This search addresses the strain along [0001] under uniaxial stress at which Ru (hcp) attains a mean nearest-neighbour distance of 2.66 Å (tolerance 0.01 Å), using UPET at the PET-MAD-S 1.6 level. The accessible settings were limited to -2, -1, 0, +1 and +2 %, and no intermediate values were considered.

A value of 2.64 Å results from the initial calculation at 0 %. +1 % was tried next, because the value so far was too low and stretching a crystal usually moves its atoms apart. It gave 2.66 Å. With this value, the target of 2.66 Å is reached within the tolerance after two runs, and the search was stopped.